## Worked example: which of the crystals that contain sodium has the wanted minimum direct gap

There are 11 candidates, all of them crystals that contain sodium. We want one with a minimum direct gap of 0.76 eV, accurate to 0.10 eV. The calculations use PBE, run in Quantum ESPRESSO 7.5. The following table lists the mean atomic mass of each candidate, which is known beforehand.

```
candidate	mean atomic mass (u)
KNaTaNbO6 (Pmmm)	43
NaAuBr3 (C2/m)	92
NaLiTaNbO6 (C2)	40
RbNaH2 (P4/mmm)	28
Na2MoO4 (spinel)	29
Na2NiF6 (Fm-3m)	24
NaLaZr2O6 (Pmma)	44
NaAgO (I4/mmm)	49
NaLiCu2Te2 (P-3m1)	69
NaBiO2 (P6_3/mmc)	66
Na2TiF6 (P-3m1)	23
```

Earlier results for crystals that contain sodium show a trend. Those with a higher mean atomic mass mostly have a smaller minimum direct gap. We use this to guide the choice.

A first calculation for NaLiTaNbO6 yields a minimum direct gap of 3.96 eV. This is too high. So we choose a crystal with a higher mean atomic mass: NaLiCu2Te2, with 69 u. It gives 0.79 eV. The tolerance is met. We have found the crystal after two runs.